# A target in-plane stress for Ag (fcc) and the biaxial strain in the (001) plane that yields it

Which biaxial strain in the (001) plane gives Ag (fcc) an in-plane stress of −1.496 GPa? A result within 0.100 GPa counts as a hit. Runs are made with r2SCAN in the unnamed code. Only a fixed set of settings is available. These are -1.5, -0.75, +0.75 and +1.5 %.

We start at −0.75 %. The result is −0.530 GPa.

The last result was too high. The next step follows from the fact that more stretching needs more tensile stress. We therefore try −1.5 %. The run gives −1.444 GPa. This result matches −1.496 GPa within the tolerance. So the search is complete.